The goal is to find the share of Re replaced by Ru at which the lattice parameter a of Re (hcp) comes to 2.748 Å, give or take 0.002 Å. The tool for this is SevenNet-l3i5, run in SevenNet. The calculations could be run only at 0, 16.7, 66.7, 83.3 and 100 %.

At 16.7 %, the first calculation yields 2.775 Å.

So far the value is too high. To learn which way to move, we also run at 83.3 %. That gives 2.745 Å.

Between 16.7 % and 83.3 %, the value crosses the target. The next step is 66.7 %, within that interval. It returns 2.753 Å.

The search stops here with no setting that fits. Neighbouring settings 66.7 % and 83.3 % give results on either side of 2.748 Å. Neither is within the tolerance. Setting 83.3 % comes closest, with 2.745 Å. Linear interpolation puts the target at around 77 %.